The question is which of 10 crystals that contain silver reaches a maximum zone-centre phonon frequency without LO shift of 115 cm⁻¹ within 20 cm⁻¹. Calculations with PBE+D4 in CP2K address one candidate at a time.

Earlier calculations give the following values of mean nearest-neighbour distance for the candidates.

```
candidate   structure  mean nearest-neighbour distance (Å)
InAgO2           R-3m                               2.1198
AgI         rock salt                               3.0288
CaAg2H2Cl2     P4/mmm                               2.3278
AlAgSe2         I-42d                               2.4606
AgSe3          P4/mmm                               2.6232
AgCl        rock salt                               2.7710
AgBr        rock salt                               2.8711
Rb3K3Ag2O2       P4mm                               2.9359
CuAgCl2         P-4m2                               2.3855
InAgSe2         I-42d                               2.6267
```

Earlier results for crystals that contain silver show that those with a larger mean nearest-neighbour distance mostly have a lower maximum zone-centre phonon frequency without LO shift. This guides the choice of candidates. Starting with AlAgSe2, the calculation gives 360 cm⁻¹. Too high. Next is AgSe3, with the larger mean nearest-neighbour distance of 2.6232 Å, giving 211 cm⁻¹. From a straight line through the last two points, the target corresponds to a mean nearest-neighbour distance of about 2.7280 Å. AgCl, at 2.7710 Å, comes nearest among those left and yields 114 cm⁻¹. This crystal matches the target of 115 cm⁻¹. The search ends after three runs.